**Locating a specified maximum zone-centre phonon frequency without LO shift among crystals that contain nickel**

Candidates: 12 crystals that contain nickel. The maximum zone-centre phonon frequency without LO shift of each is calculated in turn with MACE-MPA-0 in MACE 0.3.16 until one reaches 370 cm⁻¹ within 7 cm⁻¹. The mean atomic mass of each candidate is already known and is listed below.

```
candidate           mean atomic mass (u)
Al7NiCu4 (Pmmm)                       42
Ni2PtRuSi4 (Pm)                       66
GaNiPdAs (Pmn2_1)                     77
Ta3Ni (Cu3Au type)                   150
ZnNiPd2 (P4/mmm)                      84
Fe6Co5Ni (Pmmm)                       57
Ni3PtRu3Ge4 (P3m1)                    88
VCoNiSi3 (R3m)                        42
Ti4Ni3PdSi4 (Pm)                      49
NiPt (P4/mmm)                        127
HfNiSi2 (P4/mmm)                      73
Fe2NiPt (Cmmm)                        91
```

Guide for crystals that contain nickel: a higher mean atomic mass mostly means a lower maximum zone-centre phonon frequency without LO shift, according to earlier results.

The first candidate is Fe6Co5Ni, with a maximum zone-centre phonon frequency without LO shift of 265 cm⁻¹. Since the value falls short of the target, Al7NiCu4 is chosen next for its lower mean atomic mass of 42 u. Result: 439 cm⁻¹. By a linear estimate from the last two results, the target lies at a mean atomic mass near 48 u. Ti4Ni3PdSi4, at 49 u, is the closest remaining candidate and gives 375 cm⁻¹. The target of 370 cm⁻¹ is met by this crystal, and the search stops here.